I wanted to know at which biaxial strain in the (001) plane the volume per atom of Hf4TiN5 (I4/mmm) would come to 10.92 Å³, within 0.01 Å³. This was worked out with PBEsol calculations in VASP. Because runs were possible at -0.5, 0, +0.5 and +1 % only, the search was restricted to this set of settings.

I started at 0 %, which gave 11.00 Å³. At this point the value was too high. From physics, stretching a crystal usually gives it more volume. Following this, −0.5 % was run next and gave 10.91 Å³. This result was close enough to the target of 10.92 Å³, and the search was stopped after two runs.